# The hunt for a set formation energy among crystals of four elements

Among 10 crystals of four elements, the aim is one with a formation energy of -0.53 eV/atom, give or take 0.09 eV/atom. The formation energy is calculated with LDA in SIESTA 5.4.2 for one candidate after another.

For every candidate, the mean nearest-neighbour distance is known from previous calculations:

```
candidate    structure  mean nearest-neighbour distance (Å)
AlPd3Bi2Br2      I-4m2                               2.7479
KLi3Nb4O12          R3                               1.9605
CsRb2TaO8        I-42m                               1.8535
Pb4P2Te2S5        R-3m                               2.8063
HfZn4SiO8          I-4                               1.8191
AlGa3SbAs3        P3m1                               2.4734
CoNi2Cu3Sn2         Pm                               2.5290
LiAlCo4Se8       F-43m                               2.3569
NbSbP2I2         P-6m2                               2.7523
Ta2W2CN3            Cm                               1.9582
```

Guided by earlier results for crystals of four elements, the search relies on the finding that those with a larger mean nearest-neighbour distance mostly show a higher formation energy.

To begin, KLi3Nb4O12 is calculated. Its formation energy is -3.01 eV/atom. Since the value is below the target, Pb4P2Te2S5 follows, its mean nearest-neighbour distance of 2.8063 Å being larger. It returns -0.45 eV/atom. This crystal fits, and the search ends here.